This section determines the biaxial strain in the (0001) plane that brings the band gap of BN (P6_3/mmc) to 4.719 eV, to within 0.020 eV, using HSE06@PBE as implemented in GPAW. The atomic positions and cell shapes were optimized in advance with another method, rev-vdW-DF2. Calculations are available only at the settings -2.4, -1.2, 0, +1.2 and +2.4 %.

The search begins at 0 %, where the result is 4.808 eV. The value is above the target, and one result alone does not indicate the direction to go. A second run at +2.4 % gives 4.604 eV. A straight line fitted to the previous two runs crosses the target at about +1.0 %. The next calculation uses the closest available setting, +1.2 %, and yields 4.706 eV. Since this value is within the tolerance of the target value, no further runs are needed.